### Selecting from films that contain copper by work function

Target: a work function of 4.9 eV, within 0.1 eV, among 9 films that contain copper. Candidates are run one by one with PBE in VASP. Candidates and their mean nearest-neighbour distance, known from earlier calculations:

```json
[
  {"candidate": "NiCu2(010)", "crystal structure": "–", "film": "7 Å, Cu at the surface", "mean nearest-neighbour distance (Å)": 2.49},
  {"candidate": "Ni3Cu(100)", "crystal structure": "I4/mmm", "film": "3.5 Å", "mean nearest-neighbour distance (Å)": 2.41},
  {"candidate": "Ti3CuSi2(100)", "crystal structure": "–", "film": "10 Å, Cu at the surface", "mean nearest-neighbour distance (Å)": 2.44},
  {"candidate": "CoCu2(0001)", "crystal structure": "P-3m1", "film": "6.3 Å", "mean nearest-neighbour distance (Å)": 2.52},
  {"candidate": "NiCuTe2(10-10)", "crystal structure": "P-3m1", "film": "7.2 Å", "mean nearest-neighbour distance (Å)": 2.59},
  {"candidate": "AlNiCu(11-20)", "crystal structure": "P3m1", "film": "6.7 Å", "mean nearest-neighbour distance (Å)": 2.42},
  {"candidate": "In2Cu(010)", "crystal structure": "C2/m", "film": "8.9 Å", "mean nearest-neighbour distance (Å)": 2.64},
  {"candidate": "CuAgO2(010)", "crystal structure": "C2/m", "film": "7.1 Å", "mean nearest-neighbour distance (Å)": 1.94},
  {"candidate": "Hf2Cu(001)", "crystal structure": "I4/mmm", "film": "22.3 Å", "mean nearest-neighbour distance (Å)": 2.83}
]
```

Among films that contain copper, a larger mean nearest-neighbour distance has mostly gone with a smaller work function in earlier results, and the choice follows this.

1. The first candidate is AlNiCu(11-20). Its work function comes out at 4.4 eV.
2. Below the target. A smaller mean nearest-neighbour distance is tried with Ni3Cu(100) (2.41 Å), which gives 4.9 eV.

This is the crystal that was sought, and the search ends.